We look for a minimum direct gap of 3.688 eV, within 0.100 eV, among 14 crystals that contain gallium. Each candidate is calculated separately. The method is LAK, the program VASP 6.6.1.

The mean nearest-neighbour distance of every candidate is known from earlier calculations. Here they are.

```
candidate          mean nearest-neighbour distance (Å)
GaAl3N4 (P-43m)                                 1.9071
AlGaIn4N6 (P3)                                  2.0203
ScGaN2 (R-3m)                                   2.1853
AlGaInP3 (P3m1)                                 2.4127
GaB2PN2 (P3m1)                                  1.6617
GaAlN2 (P-4m2)                                  1.9175
ScGa3N4 (Pm-3m)                                 2.1674
Al3Ga2InN6 (P31m)                               1.9305
Sc2Ga2InN5 (R-3m)                               2.2181
Al2GaAs3 (I-4m2)                                2.4835
AlGa5N6 (P3m1)                                  1.9495
Ga5As4P (I-4m2)                                 2.4679
ScAl2Ga3N6 (P31m)                               1.9386
GaAs (R-3m)                                     2.4904
```

We choose the next candidate with a rule from earlier results. For crystals that contain gallium, the minimum direct gap is mostly smaller when the mean nearest-neighbour distance is larger.

The first candidate is Al3Ga2InN6. Its minimum direct gap comes out as 2.887 eV. The result is too low. A crystal with a smaller mean nearest-neighbour distance should help. We choose GaAl3N4, at 1.9071 Å, and get 4.417 eV. This lies above the target. So we move to a larger mean nearest-neighbour distance. GaAlN2 has 1.9175 Å and gives 3.631 eV. This is the crystal we want. It took three runs to find it.